## Matching a set minimum direct gap for Ba2TiSnO6 (P4/mmm) by varying the strain along [001] under uniaxial stress

At which strain along [001] under uniaxial stress does the minimum direct gap of Ba2TiSnO6 (P4/mmm) come to 2.90 eV, within 0.01 eV? Calculations with PBEsol, run in VASP 6.6.1, are used to find out. Results can only be obtained for -1, 0, +1 and +2 %.

A first run at 0 % yields 2.93 eV. The value is above the target. One run alone does not indicate the direction, so a second is made at +2 %, giving 2.85 eV. A straight line through the last two runs reaches the target at about +0.8 %. The nearest available setting is +1 %, which gives 2.90 eV. That is close enough to the target of 2.90 eV, and the search stops after three runs.